# Finding the thickness of a film with (010) faces that gives Ni2AgAu (C2/m) its target maximum atomic spin moment

The question for Ni2AgAu (C2/m) is at which thickness of a film with (010) faces its maximum atomic spin moment reaches 0.735 μB, within 0.004 μB. We answer it with PBE calculations in the unnamed code. The settings available for runs are 4.2, 5.5, 6.9 and 8.3 Å, and only those.

At 6.9 Å, the first result is 0.651 μB. Too low so far. One run is not enough to know which way to go, so a second one at 8.3 Å follows, giving 0.649 μB. That moved away from the target, so we switch to the other side and try 5.5 Å. Result: 0.676 μB. The step helped but did not reach the target, so the next run goes further, to 4.2 Å. It comes out at 0.736 μB. That is inside the tolerance, so the search stops here after four runs.